### Solution sheet: electron affinity of films that contain oxygen

Which of 11 films that contain oxygen has an electron affinity of 2.037 eV, within 0.090 eV? The electron affinity is calculated for one candidate at a time, with HSE06 in the unnamed plane-wave code. The crystal structures were relaxed beforehand with a different method, PBE. The table below gives the band gap for each candidate. The values come from earlier calculations.

```
candidate         crystal structure                    film  band gap (eV)
SrTiO3(100)                  I4/mcm                   5.6 Å            4.7
In2WO6(001)                P4_2/mnm                   9.6 Å            2.8
SnO2(100)                  P4_2/nmc                  14.4 Å            1.7
Zn3GeO4(11-20)                  R3m                   8.5 Å            2.0
AlInCu2O4(11-20)              P-3m1                   6.2 Å            1.7
ScAlMgO4(11-20)                 R3m                   6.5 Å            5.1
Mg2TiGeO6(0001)                   –  9 Å, Ge at the surface            5.1
SrZrTiPbO6(100)                 I-4                  11.4 Å            3.9
MgTiO3(0001)                      –  9 Å, Ti at the surface            3.6
NbAlO4(100)                    C2/m                   5.8 Å            5.2
MgZn2O3(010)                   Imm2                  14.7 Å            3.2
```

Among films that contain oxygen, earlier results link band gap and electron affinity. A larger band gap mostly means a smaller electron affinity. We pick candidates on that basis. The first candidate is Zn3GeO4(11-20). Its electron affinity comes out as 4.072 eV. Too high. Next is SrZrTiPbO6(100), whose band gap is larger (3.9 eV). The result is 2.741 eV. Above the target. The next candidate, SrTiO3(100), has a larger band gap of 4.7 eV. It gives 1.775 eV. Answer: none. After three runs, the wanted band gap should fall between 3.9 eV and 4.7 eV. None of the remaining candidates has a band gap in that interval. The nearest result was SrTiO3(100)'s, at 1.775 eV.